Here we search 10 crystals of space group R3 that contain nitrogen for a band gap of 2.60 eV within 0.10 eV. We run r2SCAN calculations in VASP, one candidate after the other. The crystal structures were relaxed beforehand with a different method, PBEsol. To guide the search we use the mean atomic mass, already known for each candidate and listed below.

| candidate | mean atomic mass (u) |
|---|---|
| Hf3Si3N8 | 52 |
| Ta5NbN6 | 90 |
| SrHfC3N6 | 35 |
| TaWMoN3 | 84 |
| AlGa5N6 | 38 |
| Hf3Ge3N8 | 62 |
| Zr3Si3N8 | 34 |
| Si3Pb3N8 | 58 |
| Ge3Sn3N8 | 49 |
| Zr3Ge3N8 | 43 |

For crystals of space group R3 that contain nitrogen, earlier results give a useful rule: the mean atomic mass and the band gap mostly move in opposite directions, so a higher mean atomic mass points to a smaller band gap. We let this guide the search.

Our first calculation is for Ge3Sn3N8, with a result of 1.08 eV.

Too low. We therefore choose SrHfC3N6, with a lower mean atomic mass of 35 u, and obtain 4.04 eV.

Drawing a straight line through the two latest results, we expect the target at a mean atomic mass of about 42 u. We take Zr3Ge3N8, at 43 u, and obtain 2.64 eV.

This result agrees with 2.60 eV within the tolerance, and the search ends with this crystal after three runs.